**Biaxial strain in the (0001) plane needed for a chosen density in WMoTeS3 (P3m1)**

For WMoTeS3 (P3m1), we look for the biaxial strain in the (0001) plane that brings the density to 7.16 g/cm³, to within 0.02 g/cm³, using PET-OMat-S+D3(BJ) calculations in UPET 0.3.1. For this, the options are 0, +1, +2 and +3 %, with nothing outside that list.

The search opens with a run at 0 %. The result is 7.32 g/cm³. The current value is too high. It is known that stretching a crystal usually lowers its density, so +2 % is the sensible next setting. It gives 7.13 g/cm³.

The target lies between the results at 0 % and +2 %, so the next run is at +1 %, between the two. It gives 7.22 g/cm³. The target of 7.16 g/cm³ lies between what +1 % and +2 % give, and those two are neighbours, so no setting remains to try. Neither result is within tolerance. The best available is +2 % with 7.13 g/cm³, and linear interpolation suggests about +1.7 %.